Calculations with PBE in VASP are used to determine the biaxial strain in the (100) plane at which the band gap of RbK5S6 (Amm2) equals 1.434 eV, within a tolerance of 0.005 eV. Runs are available at -4.5, -3, -1.5 and 0 % and at no other settings.

A first calculation is made at 0 %. The result is 1.500 eV.

An initial value above the target, obtained at the limit of the range, left settings on only one side to try. Next was -1.5 %: 1.473 eV.

A linear estimate from the last two runs places the target near -3.7 %. We therefore run at -3 %, the closest setting available, and obtain 1.437 eV.

The result falls within the tolerance, and the search stops after three runs.